# SiSn (P-6m2): adjusting biaxial strain in the (0001) plane to reach a set density

At what biaxial strain in the (0001) plane does SiSn (P-6m2) have a density of 4.69 g/cm³, within 0.01 g/cm³? r2SCAN runs in GPAW 26.7.0 are used to find out. At -2.4, -1.6, -0.8 and 0 % a run is possible, and at no other setting.

Starting at 0 % yields 4.50 g/cm³. So far the result is too low, and stretching a crystal usually lowers its density. That points to −0.8 %, which gives 4.56 g/cm³. By a linear estimate, the target lies near −2.53 %. The next run uses the nearest setting, −2.4 %, and returns 4.69 g/cm³. Here the search ends, since the result is within the tolerance.